Which of 10 crystals that contain nitrogen has an effective hole mass of 0.35 mₑ, within 0.03 mₑ? To answer this, the effective hole mass is calculated for one candidate at a time with MS2 in VASP. The crystal structures were relaxed beforehand with PBE.

The following table lists the band gap of each candidate, known from earlier calculations.

| candidate | structure | band gap (eV) |
|---|---|---|
| AlGa4N5 | I-4m2 | 1.98 |
| LuY3N4 | Pm-3m | 0.39 |
| Al7InN8 | P3m1 | 1.48 |
| Al7BN8 | P3m1 | 4.30 |
| Al7GaN8 | P3m1 | 3.55 |
| MgSiN2 | Pna2_1 | 4.29 |
| YAl7N8 | P3m1 | 2.80 |
| Ga3InN4 | Pm | 0.81 |
| ScInN2 | P3m1 | 0.84 |
| ScAlIn2N4 | P4mm | 0.58 |

Among crystals that contain nitrogen, a larger band gap has mostly gone with a larger effective hole mass in earlier results. The choice of candidate follows this.

As a starting point, Al7BN8 is calculated, giving an effective hole mass of 0.86 mₑ. Since the result exceeds the target, the next candidate is AlGa4N5, with a smaller band gap of 1.98 eV. Its result is 0.40 mₑ. According to a linear estimate from the last two results, the target corresponds to a band gap of about 1.73 eV. The nearest remaining candidate is Al7InN8, at 1.48 eV, which yields 0.81 mₑ. Contrary to the rule of thumb, Al7InN8 gives a value further from the target, which shows that the band gap is not the only factor. Further candidates are calculated. Since the result exceeds the target, the next candidate is LuY3N4, with a smaller band gap of 0.39 eV. Its result is 0.37 mₑ. This crystal is therefore the one sought, and the search ends.